Target: a bulk modulus of 32 GPa, within 4 GPa, among 16 crystals of space group P-4m2. Method: AM05 in SIESTA 5.4.2, one candidate per run. Earlier calculations give the mean nearest-neighbour distance for every candidate, as the following table shows.

| candidate | mean nearest-neighbour distance (Å) |
|---|---|
| GaAlAs2 | 2.467 |
| Al4AsP3 | 2.395 |
| Rb3K3Cu2O2 | 2.904 |
| YGaN2 | 2.077 |
| CuAgBr2 | 2.518 |
| GaBN2 | 1.708 |
| Hg2TeSe | 2.703 |
| NaAgHgTe2 | 2.873 |
| In2SbP | 2.664 |
| Mg2SeS | 2.511 |
| NaLiHgTe2 | 2.896 |
| GaBP2 | 2.114 |
| Be2TeS | 2.214 |
| In2PN | 2.315 |
| KMgScN2 | 2.303 |
| Rb3K3Ag2O2 | 2.930 |

For crystals of space group P-4m2, earlier results suggest that the mean nearest-neighbour distance and the bulk modulus mostly move in opposite directions. Candidates with a larger mean nearest-neighbour distance are therefore expected to have a lower bulk modulus. GaBP2 is calculated first, and its bulk modulus is 115 GPa. The value is too high. We move to a larger mean nearest-neighbour distance and take In2SbP (2.664 Å), which gives 49 GPa. Joining the last two results by a straight line gives a mean nearest-neighbour distance of roughly 2.806 Å for the target. The nearest candidate left is NaAgHgTe2 (2.873 Å), and it gives 39 GPa. The result lies above the target, which points to a larger mean nearest-neighbour distance. The next candidate is Rb3K3Cu2O2, with 2.904 Å, and it gives 20 GPa. The value is too low. We move to a smaller mean nearest-neighbour distance and take NaLiHgTe2 (2.896 Å), which gives 33 GPa. This value satisfies the tolerance, and the search among the crystals stops with this one.